For Ti2Pt2SiGe (P-4m2), the strain along [100] under uniaxial stress is sought at which the minimum direct gap comes to 0.82 eV (within 0.01 eV). Calculations with PBEsol in FLEUR were used for this. Runs can only be performed at the following settings: -3.6, -2.4, -1.2 and 0 %.

A first calculation was made at 0 %, giving 0.90 eV. -1.2 % was taken next, giving 0.82 eV. This follows because the first run, made at an extreme setting, was too high, so only settings on one side were left. That lies within the tolerance, and no further runs were needed.